Goal: among 8 point defects in crystals that contain lead, find one whose change in volume per atom is -6.31 %, allowing 0.20 % either way. We run GFN1-xTB in tblite 0.8.0 for one candidate at a time.

The table below lists the distance to the site's neighbours for each candidate, as found in earlier calculations.

```
candidate	crystal structure	defect	mean distance to neighbours (Å)
PbSe	I4/mmm	25% Au, +1% biaxial strain in the (001) plane	3.0057
CdPb4Se5	I4/mmm	12.5% Al	2.8907
CdPb3Te4	R-3m	Ag-doped, cell of 32 atoms	2.9680
Si5PbC6	P3m1	Al-doped, cell of 36 atoms	2.1315
Si4PbC5	P3m1	As-doped, cell of 30 atoms	2.3020
Si5PbN8	R-3m	C-doped, cell of 28 atoms	1.9916
Si5Sn2Pb	Cm	Bi-doped, cell of 32 atoms	2.7329
Si3PbC4	P3m1	Ga-doped, cell of 32 atoms	2.0732
```

Earlier results for point defects in crystals that contain lead show that those with a larger distance to the site's neighbours mostly have a smaller change in volume per atom. We use that to pick the next candidate.

We start with C-doped Si5PbN8, which gives 0.99 %. To bring the value down, we choose a crystal with a larger distance to the site's neighbours, namely PbSe with 25% Au (3.0057 Å). The result is -6.18 %. This is close enough to the target of -6.31 %, so the search ends with this crystal after two runs.